Screening crystals of three elements by longitudinal speed of sound

The goal is a crystal with a longitudinal speed of sound of 6.5 km/s, within 0.2 km/s. The candidates are 9 crystals of three elements. We compute them one after another with SevenNet-0 in SevenNet 0.13.0. The following table lists the mean nearest-neighbour distance of every candidate from earlier calculations.

| candidate | structure | mean nearest-neighbour distance (Å) |
|---|---|---|
| TiSiO4 | P-42_1m | 1.816 |
| GdScTe2 | R-3m | 2.977 |
| Al3As2P | Imm2 | 2.413 |
| MgZnO2 | P-4m2 | 1.997 |
| Sr2I2O | Cmmm | 2.910 |
| ZnGeAs2 | P-4m2 | 2.480 |
| ZnSiN2 | R3m | 1.797 |
| Si3Sn6Pb | Cm | 2.615 |
| NiPt2W | P4/mmm | 2.732 |

Among crystals of three elements, those with a larger mean nearest-neighbour distance mostly have a lower longitudinal speed of sound, according to earlier results. The search uses this trend.

The search begins with Sr2I2O. Its longitudinal speed of sound is 3.0 km/s.

Since the value is below the target, we try Al3As2P, with a smaller mean nearest-neighbour distance of 2.413 Å. This gives 6.3 km/s.

The search is complete after two runs, as this crystal meets the target within the tolerance.